## Finding the right biaxial strain in the (001) plane for a target maximum zone-centre phonon frequency without LO shift of Be2GeSnAs4 (I-4)

For Be2GeSnAs4 (I-4), which biaxial strain in the (001) plane brings the maximum zone-centre phonon frequency without LO shift to 518.6 cm⁻¹, give or take 1.0 cm⁻¹? We find out by running PET-OMat-S in UPET 0.3.1. Calculations can be done at -1, 0, +1 and +2 % and at no other settings.

A first run at 0 % comes out at 532.4 cm⁻¹. Too high so far. A second run at -1 %, to learn the direction, gives 538.1 cm⁻¹. A linear estimate from the last two points puts the target near +2.4 %, so we run at +2 %, the closest setting, and get 518.5 cm⁻¹. This lands close enough to 518.6 cm⁻¹, and we stop.